Among 9 films with (110) faces, the one sought has an electron affinity of 1.55 eV, allowing 0.07 eV. Its electron affinity is obtained candidate by candidate with PBE in GPAW. Each candidate's band gap, taken from earlier calculations, is shown in the following table.

```
candidate,crystal structure,film,band gap (eV)
RbNaHI(110),P4mm,12.3 Å,3.14
MgO(110),–,"10 Å, Mg at the surface",2.07
GeSiC2(110),I-42d,"9.5 Å, H-capped",2.17
GaCuSe2(110),I-42d,12.0 Å,0.79
RuOsAs4(110),P2/m,5.3 Å,0.16
ZrPtSi(110),half-Heusler,10.8 Å,0.15
BAs(110),zinc blende,8.5 Å,0.47
Si(110),diamond,"9.6 Å, H-capped",1.08
Mg3ZnO4(110),P4/mmm,10.7 Å,2.38
```

For films with (110) faces, earlier results show that the electron affinity is mostly smaller where the band gap is larger. This rule guides which candidate comes next.

The search opens with MgO(110), whose electron affinity comes out as 2.59 eV.

Too high a value calls for a larger band gap. The candidate Mg3ZnO4(110), with 2.38 eV, is calculated next and gives 2.49 eV.

Since the result exceeds the target, RbNaHI(110) follows, its band gap being larger at 3.14 eV. The result is 1.54 eV.

The search ends here, since this crystal meets the target of 1.55 eV.